Finding the biaxial strain in the (0001) plane at which YScGaN3 (P3m1) reaches a chosen strain normal to the plane

Suppose we need YScGaN3 (P3m1) with a strain normal to the plane of −0.4 %, within 0.1 %. Which biaxial strain in the (0001) plane achieves this? Calculations with PBE in VASP 6.6.1 will tell. Calculations are available only at the following settings: -1.5, -0.75, +0.75 and +1.5 %.

At +1.5 %, the first result is −0.7 %.

Recall that a crystal that is stretched in a plane usually gets thinner across it. The value so far being too low, the next run takes +0.75 %, and the result is −0.4 %.

The search ends at +0.75 % with −0.4 %, after two runs.